Which of 17 crystals of three elements has a minimum direct gap of 2.824 eV, within 0.200 eV? Minimum direct gap is calculated for one candidate at a time with PBE in GPAW. All structures had been relaxed beforehand using PBEsol. Mean atomic mass is already known for each candidate:

| candidate | mean atomic mass (u) |
|---|---|
| Ge3Sn3N8 (P-6) | 49.01 |
| Bi2SO2 (I4/mmm) | 96.40 |
| Mg5ZnO6 (Cmmm) | 23.57 |
| B2PN (R3m) | 16.65 |
| SrTiO3 (P4mm) | 36.70 |
| ZnSiN2 (R3m) | 30.37 |
| K5AgSe3 (P-62m) | 60.03 |
| Li4NF (I4_1/a) | 10.13 |
| Li6ICl5 (Cmmm) | 28.82 |
| Na2TiCl6 (Fm-3m) | 34.06 |
| Hf3Ge3N8 (P-6) | 61.82 |
| AlIn2As3 (P3m1) | 80.23 |
| ZrHf4O10 (C2/m) | 64.34 |
| Cr2WSi6 (C222) | 50.70 |
| YVO4 (I4_1/a) | 33.97 |
| TaCuS3 (Pnma) | 68.14 |
| TiSi3O8 (P-4) | 21.68 |

For crystals of three elements, earlier results indicate that the minimum direct gap is mostly smaller where the mean atomic mass is higher. Candidates are selected accordingly. First calculated: K5AgSe3, with a minimum direct gap of 1.150 eV. This is too low, so a crystal with a lower mean atomic mass is next: Na2TiCl6, with 34.06 u. It gives 1.940 eV. The value is too low. Mg5ZnO6, whose mean atomic mass is lower at 23.57 u, is calculated next and gives 3.927 eV. Fitting a straight line to the last two points gives a mean atomic mass of about 29.39 u. Li6ICl5, at 28.82 u, is the nearest match left. It yields 5.622 eV. With Li6ICl5, the search moved away from the target, showing that mean atomic mass is not all that counts. Since the value is above the target, YVO4 is chosen for its higher mean atomic mass (33.97 u). Result: 2.736 eV. The result matches 2.824 eV, so this crystal is the one sought. The search ends after five runs.